# Finding the strain along [0001] under uniaxial stress that gives Hf3NbFe8 (P3m1) the wanted density

Question for this entry: at which strain along [0001] under uniaxial stress does the density of Hf3NbFe8 (P3m1) come to 10.771 g/cm³ (within 0.008 g/cm³)? I answer it with PBE runs in VASP. The settings open to me are -1.6, -0.8, 0, +0.8 and +1.6 %, and nothing else.

The first run, at +1.6 %, gives 10.650 g/cm³.

Result is too low. From physics, stretching a crystal usually lowers its density. Next I ran +0.8 %, and it gave 10.692 g/cm³.

The linear estimate from the last two runs is about −0.70 %. I used −0.8 %, the closest setting, and got 10.772 g/cm³.

Close enough to 10.771 g/cm³. Search done.